## Screening single layers for a given electron affinity

The question is which of 11 single layers has an electron affinity of 2.515 eV, within 0.080 eV. The electron affinity was calculated for one candidate at a time, with PBE+D3(BJ) in VASP 6.6.1. The crystal structures had been relaxed with PBEsol before these calculations. The band gap of each candidate is known from earlier calculations and is listed below.

| candidate | band gap (eV) |
|---|---|
| Bi2Se3 | 1.195 |
| BiPN2F2 | 2.671 |
| BiAsN2F2 | 2.440 |
| BiSbN2F2 | 1.891 |
| Sb2Se3 | 0.779 |
| In2Se3 | 1.291 |
| BaIF | 4.322 |
| SrIF | 4.623 |
| MgCdCl4 | 4.461 |
| As2Se3 | 0.755 |
| BaSrI2F2 | 4.460 |

For single layers, previous results indicate that the band gap and the electron affinity tend to move in opposite directions: where the band gap is larger, the electron affinity is mostly smaller. This informs the order of candidates.

The first candidate is BiPN2F2, with a calculated electron affinity of 2.645 eV.

That is too high, so the next candidate should have a larger band gap: BaIF, at 4.322 eV. It gave 2.484 eV.

The result agrees with 2.515 eV, which identifies this crystal as the one sought.